### Identification of a crystal of prescribed volume per atom among crystals that contain aluminium

Among 11 crystals that contain aluminium, the one with a volume per atom of 23.73 Å³, within 0.60 Å³, was sought. The volume per atom was calculated for one candidate at a time with PBE in VASP 6.6.1. Known values of mean atomic mass for the candidates are given in the table.

| candidate | structure | mean atomic mass (u) |
|---|---|---|
| Sc2AlGaN4 | C2/m | 30.33 |
| Al4In3As6P | Cm | 66.64 |
| TiAl3 | Cu3Au type | 32.20 |
| Al2GaBAs4 | P3m1 | 54.27 |
| Al3In3Sb2As3P | P31m | 77.06 |
| Al6CoPt | P-6m2 | 51.99 |
| Ho2MnAlCo2 | Amm2 | 88.27 |
| Al2GaBN4 | I-4 | 23.82 |
| Ca2TaAlO6 | P4/mmm | 38.41 |
| Cr4Al13Si4 | F-43m | 31.96 |
| Al2Ga | Cmcm | 41.23 |

The selection was guided by earlier results for crystals that contain aluminium, in which a higher mean atomic mass is mostly accompanied by a larger volume per atom. First, Sc2AlGaN4 was calculated, yielding a volume per atom of 10.32 Å³. A crystal with a higher mean atomic mass was needed after this low value, and Al3In3Sb2As3P, at 77.06 u, was calculated, giving 28.01 Å³. Drawing a straight line through the last two results gives a mean atomic mass of about 65.75 u. Calculation of Al4In3As6P, the nearest remaining candidate at 66.64 u, yielded 25.50 Å³. A straight line through the last two results indicates a mean atomic mass near 59.29 u. Among those left, Al2GaBAs4 (54.27 u) is nearest and gave 21.20 Å³. The search was concluded without a match. On the basis of the results obtained and the rule by which the search was guided, the sought crystal would be expected to have a mean atomic mass between 54.27 u and 66.64 u, but none of the remaining untried candidates falls in that range. The closest value found was that of Al4In3As6P, at 25.50 Å³.